### Adjusting pressure to obtain a given density for HfC (zinc blende)

Aim: the pressure that brings the density of HfC (zinc blende) to 11.035 g/cm³, within 0.030 g/cm³. Method: LDA in GPAW 26.7.0. My calculations are restricted to the settings 0, 4, 8 and 12 GPa, so I cannot evaluate any value in between.

The first run, at 0 GPa, gives 10.364 g/cm³. The last run left the value too low. Given that pressure raises the density, the next setting should be 4 GPa. With it I get 10.597 g/cm³. A straight line through the last two runs reaches the target at about 11.5 GPa. The nearest available setting is 12 GPa, which gives 11.026 g/cm³. That meets the target of 11.035 g/cm³ within the tolerance, and the search ends after three runs.

Below, the runs described in this protocol are given in the order in which I made them.

| pressure (GPa) | density (g/cm³) |
|---|---|
| 0 | 10.364 |
| 4 | 10.597 |
| 12 | 11.026 |